Calculations with PBEsol in Quantum ESPRESSO 7.5 are used to locate the thickness of a film with (11-20) faces at which the ionisation energy of AlGaPN (P3m1) reaches 4.9 eV to within 0.1 eV. Runs are limited to 3.5, 5.2, 6.9 and 8.6 Å, and no intermediate settings are available.

A first calculation is made at 3.5 Å and gives 5.6 eV.

At the extreme setting used first, the value was too high. Settings on one side are therefore the only ones left, and 6.9 Å was tried next. It gave 5.3 eV.

The change was in the right direction but too small, so we move further to 8.6 Å and obtain 5.0 eV.

With this, the target of 4.9 eV is met within the tolerance, and the search stops here.